At what strain along [0001] under uniaxial stress does the minimum direct gap of GaInCu2O4 (P-3m1) reach 1.40 eV, within 0.01 eV? Calculations with SCAN in GPAW are used to answer this. The crystal structures were relaxed beforehand with PBEsol. Calculations are available only at 0, +0.5, +1 and +1.5 %.

The first run, at 0 %, gives 1.45 eV. Settings on only one side remain after the first run, at an extreme setting, returned a value that is too high. Running +1 % next gives 1.40 eV. This meets the target of 1.40 eV within the tolerance, and no further runs are needed.